## Finding the biaxial strain in the (001) plane that gives NaCl (rock salt) its wanted density

At which biaxial strain in the (001) plane does the density of NaCl (rock salt) reach 2.411 g/cm³, within 0.006 g/cm³? Calculations with LDA in SIESTA answer this. Only the settings -1.5, -0.75, 0, +0.75 and +1.5 % are available for a run, and the search stays within them.

We start at 0 % and obtain 2.352 g/cm³. So far the value is too low. We know that stretching a crystal usually lowers its density. This points to −1.5 % as the next setting, and it yields 2.412 g/cm³. With this value inside the tolerance, no further run is needed. If we interpolate between the runs, we expect exactly 2.411 g/cm³ at about −1.475 %.